# Search for a target maximum zone-centre phonon frequency without LO shift among crystals that contain tellurium

The aim is to find, among 8 crystals that contain tellurium, a crystal whose maximum zone-centre phonon frequency without LO shift equals 382 cm⁻¹ to within 10 cm⁻¹. Candidates are evaluated successively by PBEsol+D3(BJ) calculations with VASP. Previously calculated values of the volume per atom are available for all candidates and are reported in the table that follows.

```
candidate      structure  volume per atom (Å³)
K2Te        antifluorite                41.531
In3AuP2Te2         P-4m2                27.991
In3AgP2Te2         P-4m2                28.080
Hg3PbTe4           P-43m                36.227
MgCdHgTe3           P3m1                32.824
TeO3                R-3c                11.387
Ca3TeC             Pm-3m                23.234
Hg2TeSe              R3m                30.692
```

Within crystals that contain tellurium, a larger volume per atom has mostly been found together with a lower maximum zone-centre phonon frequency without LO shift in previous results, and this observation informs which candidate is examined next.

The initial candidate, In3AgP2Te2, returns a maximum zone-centre phonon frequency without LO shift of 312 cm⁻¹. The result being too low, the search proceeds to Ca3TeC, whose volume per atom of 23.234 Å³ is smaller. It returns 379 cm⁻¹. Its result meets the target of 382 cm⁻¹, so this is the crystal that was looked for.